**Selecting a crystal from crystals that contain silicon by its band gap**

Which of 9 crystals that contain silicon has a band gap of 2.33 eV, to within 0.20 eV? To answer this, the band gap is calculated candidate by candidate with optB86b-vdW, using VASP. Before these calculations, the crystal structures had been relaxed with PBE. The candidates are listed below together with their mean atomic mass, which is known beforehand.

| candidate | structure | mean atomic mass (u) |
|---|---|---|
| Sc2SiGeO7 | Cm | 27.51 |
| SiGeO4 | C222_1 | 27.45 |
| TiPtSi2 | Pmc2_1 | 74.78 |
| SiO2 | P4_12_12 | 20.03 |
| ZrTa2Si6 | C222 | 69.07 |
| Si3Ge3N8 | Imm2 | 29.59 |
| Ni2Pt2Si3Ge | P4mm | 83.05 |
| SiGe2Sn | Pm | 73.01 |
| Si2GeP4 | P2_1/m | 36.10 |

Earlier results for crystals that contain silicon show that those with a higher mean atomic mass mostly have a smaller band gap, and this guides the choice of the next candidate.

The search starts with Si2GeP4, whose band gap is calculated to be 0.00 eV. The result is below the target, so we continue with SiO2, a candidate with a lower mean atomic mass (20.03 u), and obtain 5.35 eV. The straight line through the last two results hits the target near 29.10 u in mean atomic mass. Of the crystals left, Si3Ge3N8 is nearest, with 29.59 u. It comes out at 2.07 eV. By a straight line through the last two results, the target lies near a mean atomic mass of 28.83 u. Sc2SiGeO7 comes closest among the rest (27.51 u) and gives 4.36 eV. The search ends here without a match. Judging from the results so far and the rule that guided the selection, the sought crystal should have a mean atomic mass between 27.51 u and 29.59 u, yet none of the untried candidates falls within that interval. The closest result was that of Si3Ge3N8, with 2.07 eV.